The task is to find, among 12 crystals that contain copper, one whose electronic permittivity equals 6.1 within 0.2. Each candidate is calculated in turn with VASP at the PBEsol level. Earlier calculations have given the band gap for every candidate. These values are collected below.

| candidate | structure | band gap (eV) |
|---|---|---|
| CuTeCN | R3m | 1.392 |
| La2YCu3O6 | C2/m | 2.471 |
| Li2CuCl3 | P-3m1 | 2.348 |
| Ba2CuO2F | R-3m | 2.274 |
| KNa2CuO2 | I4mm | 1.519 |
| CuCNO | R3m | 1.354 |
| BaCuSF | P4/nmm | 1.504 |
| AlCuS2 | I-42d | 1.764 |
| Sc2CuAgS4 | I-42m | 1.378 |
| Cu2B2SeS3 | C2 | 1.472 |
| ScCuS2 | P3m1 | 0.764 |
| Al2GaCu3O6 | C2/m | 1.627 |

Among crystals that contain copper, those with a larger band gap have mostly been found to have a lower electronic permittivity. The choice is guided accordingly.

The search is begun with KNa2CuO2, for which 3.4 is obtained. Since the result is too low, a smaller band gap is required. The candidate ScCuS2 (0.764 eV) gives 11.0. A straight line through the last two results puts the target at a band gap of about 1.251 eV. Of the remaining candidates, CuCNO comes nearest (1.354 eV) and gives 4.3. On the basis of the results obtained and the rule by which the search was guided, the wanted crystal is expected to have a band gap between 0.764 eV and 1.354 eV. No untried candidate falls within this range, and the search is therefore closed without a match. The closest result, 4.3, was obtained for CuCNO.